## Tuning the volume per atom of Cu5AgPt2 (Cmmm) by biaxial strain in the (010) plane

This search concerned the biaxial strain in the (010) plane needed for Cu5AgPt2 (Cmmm) to reach a volume per atom of 12.755 Å³, within 0.008 Å³. The volume per atom was calculated with EAM, using LAMMPS 22 Jul 2025. Runs could be performed only at -1.5, -0.75, 0, +0.75 and +1.5 %.

Starting at 0 %, the first result was 12.726 Å³. Because stretching a crystal usually gives it more volume, and the value obtained so far was too low, the appropriate next setting was +1.5 %. It gave 12.783 Å³. Drawing a straight line through the last two results placed the target near +0.76 %. The closest setting available was +0.75 %, and it gave 12.759 Å³. That value was close enough to 12.755 Å³, and no further runs were made. In total the search took three runs.

Each run described above appears in the table below, ordered by when it was made.

```
strain (%)  volume per atom (Å³)
0                         12.726
1.5                       12.783
0.75                      12.759
```